Among 13 films with (11-20) faces that contain carbon, a crystal with a work function of 4.2 eV is sought, with a tolerance of 0.1 eV. Each candidate is calculated in turn, using PBE in the unnamed code. Earlier calculations provide the mean nearest-neighbour distance of the candidates. The following table summarises them.

```
candidate,crystal structure,film,mean nearest-neighbour distance (Å)
Si3SnC2(11-20),P3m1,5.3 Å,1.9500
TiTa2NbC4(11-20),R3m,4.7 Å,2.1531
MoC(11-20),WC type,5.8 Å,2.0914
In2CN(11-20),R-3m,5.0 Å,2.3020
Si3GeSn2C4(11-20),P3m1,5.2 Å,1.9564
Si2GeC(11-20),P3m1,5.2 Å,1.9982
Zr2SnC(11-20),P6_3/mmc,8.4 Å,2.4292
Ta3V2WC6(11-20),–,"9 Å, W at the surface",2.1078
HfNbCN(11-20),R3m,4.8 Å,2.1591
HfTiCN(11-20),R3m,9.5 Å,2.0986
TaNbCN(11-20),R3m,6.3 Å,2.0932
Ge2PbC(11-20),P-6m2,3.9 Å,2.1145
GeC(11-20),R-3m,6.5 Å,1.7199
```

The choice of candidates rests on earlier results for films with (11-20) faces that contain carbon. In these, the work function is mostly smaller where the mean nearest-neighbour distance is larger. Beginning with Si3SnC2(11-20), the calculated work function is 4.6 eV. The result is above the target. The next candidate, MoC(11-20), has a larger mean nearest-neighbour distance of 2.0914 Å and gives 4.2 eV. This value is within the tolerance. The search thus ends after two runs with this crystal.